To find which of 10 crystals of space group P4/nmm reaches a density of 5.4 g/cm³ within 0.3 g/cm³, calculations with HSE06 in the unnamed code are made candidate by candidate.

Already known for each candidate is the mean atomic mass, given in the following table.

```
candidate,mean atomic mass (u)
NiPdGe,79.25
YCuSO,50.13
TaCrN,82.32
PtRu,148.07
CrWPO,70.70
BaAgSeF,85.79
Lu2BiN,143.23
LaSnO,91.21
NiSiGe,53.14
Cr4AlGa,50.78
```

Since earlier results for crystals of space group P4/nmm show a higher mean atomic mass mostly going with a higher density, the candidates are chosen accordingly.

The first candidate is CrWPO, and its density comes out as 7.2 g/cm³.

Since the result is too high, the next candidate has a lower mean atomic mass. This is NiSiGe, at 53.14 u, and it gives 6.3 g/cm³.

That is too high, so a crystal with a lower mean atomic mass comes next: YCuSO, whose mean atomic mass is 50.13 u. It gives 5.5 g/cm³.

Since this is within the tolerance of the target value, this crystal is the one that was looked for, found after three runs.